For Lu4PdGe8 (Pmm2), the pressure giving a volume per atom of 19.34 Å³ within 0.10 Å³ is located with PBE calculations in SIESTA 5.4.2. The settings available for runs are limited to 0, 2.5, 5 and 10 GPa.

The first run, at 0 GPa, gives 20.15 Å³.

It is known that pressure lowers the volume per atom. With the current value too high, 5 GPa was therefore chosen next, and 19.05 Å³ was obtained.

Between 0 GPa and 5 GPa the target is crossed. At 2.5 GPa, which lies in between, 19.57 Å³ is obtained.

No setting meets the target. The target of 19.34 Å³ lies between the results for the neighbouring settings 2.5 GPa and 5 GPa, but neither result is within the tolerance. The closest is 2.5 GPa, with 19.57 Å³. A straight-line interpolation between the two reaches the target at about 3.6 GPa.